I searched for the biaxial strain in the (100) plane that gave Ta3NbN4O4 (Cm) a mean nearest-neighbour distance of 1.933 Å within 0.001 Å, calculating each setting with r2SCAN in VASP. The calculations could only be run at -3, -2, -1 and 0 %.

At 0 %, the first result was 1.944 Å. Since stretching a crystal usually moves its atoms apart and the current value was too high, the next run went to −1 %. That run gave 1.939 Å. A straight line through the last two runs reached the target at about −2.2 %. The nearest available setting was −2 %, which gave 1.934 Å. That matched the target of 1.933 Å within the tolerance, so I stopped.